The task was to identify, among 10 crystals that contain tin, a crystal with a Young's modulus of 198 GPa ± 7 GPa. I calculated candidates one by one using PBEsol in VASP 6.6.1.

I start from the mean nearest-neighbour distance of the candidates, which earlier calculations have already determined. The values are listed below.

| candidate | structure | mean nearest-neighbour distance (Å) |
|---|---|---|
| Zr3SnO8 | R-3 | 2.08 |
| MgCdGeSnO6 | R3 | 1.97 |
| LiAlPtSn | F-43m | 2.75 |
| Mg4SnN4 | P-43m | 2.09 |
| CaSn3SeS3 | P4/mmm | 2.89 |
| GeSnSeS | R3m | 2.73 |
| SnPb2Se2S | Immm | 2.95 |
| SiGeSn2O8 | Cmmm | 1.86 |
| HfSnS4 | P2_1/m | 2.56 |
| Sr2NbSnO6 | P4/mmm | 2.19 |

I guide the choice by a trend seen in earlier results for crystals that contain tin: those with a larger mean nearest-neighbour distance mostly have a lower Young's modulus. Starting candidate: SnPb2Se2S, result 79 GPa. Since the value falls short of the target, I took HfSnS4, whose mean nearest-neighbour distance is smaller at 2.56 Å. The result was 64 GPa. The result for HfSnS4 moved away from the target, against the rule of thumb, so mean nearest-neighbour distance alone does not settle the matter. I continued the search. To bring the value up, I picked MgCdGeSnO6, with a smaller mean nearest-neighbour distance (1.97 Å), and got 225 GPa. A straight line through the last two results puts the target at a mean nearest-neighbour distance of about 2.07 Å. Of the remaining candidates, Zr3SnO8 comes nearest (2.08 Å), and it gave 250 GPa. For Zr3SnO8 the value moved the wrong way, so the mean nearest-neighbour distance is only a rough guide. The search continued. Since the value exceeds the target, I took Sr2NbSnO6, whose mean nearest-neighbour distance is larger at 2.19 Å. The result was 202 GPa. That matches the target of 198 GPa within the tolerance, so this is the crystal I was after.